Here there are 11 crystals that contain arsenic, and the goal is the one whose band gap comes to 0.62 eV, within 0.09 eV. Each candidate is calculated separately with HSE06, using VASP 6.6.1. The geometries used here come from an earlier relaxation with PBEsol.

For every candidate the mean atomic mass is already known, and here it is:

```
candidate	structure	mean atomic mass (u)
Al5As2P3	I-4m2	37.8
TaNbAs2	Imm2	105.9
Al3Ga3Sb2As2P2	Pc	62.1
Ga3In3AsP5	Cm	65.3
AlGaInAs3	Pmm2	72.7
CaAs2O6	P-31m	31.8
Al3SbAs4	P-43m	62.8
Al3In4As7	C2	76.0
Al2GaAs3	Imm2	58.1
Al5InAs6	P3m1	58.3
ZnSnAs2	I-42d	83.5
```

Earlier results for crystals that contain arsenic show that a higher mean atomic mass mostly goes with a smaller band gap, and we use that to pick the next candidate.

1. First up is Al3In4As7, which gives 1.38 eV.
2. The value lies above the target. A crystal with a higher mean atomic mass should help, so ZnSnAs2 (83.5 u) is next, giving 0.74 eV.
3. The result is too high, so a crystal with a higher mean atomic mass comes next: TaNbAs2, with a mean atomic mass of 105.9 u. It gives 0.00 eV.

If you put the results up on the board next to the rule that guided the search, they say the mean atomic mass of the crystal we are looking for ought to lie between 83.5 u and 105.9 u. When we check the candidates we have not tried yet, though, none of them lands in that range. The nearest result was 0.74 eV, which came from ZnSnAs2.